Using G0W0@PBE in ABINIT 10.8.3, the biaxial strain in the (0001) plane is varied until the band gap of MgBr2 (CdI2 type) lies within 0.010 eV of 6.511 eV. Before these calculations, all structures were relaxed with PBE+D3(BJ). Runs are possible at -1, -0.5, 0, +0.5 and +1 % only, so the answer has to be one of these settings.

With the setting at 0 %, the first result is 6.436 eV. The result lies below the target. To find out which way to move, the next run is made at −1 %, which gives 6.577 eV. From a linear estimate through the last two runs, the target lies near −0.53 %, so the next run is at −0.5 %, the closest setting available. It gives 6.506 eV. This is within the tolerance, and the search ends after three runs.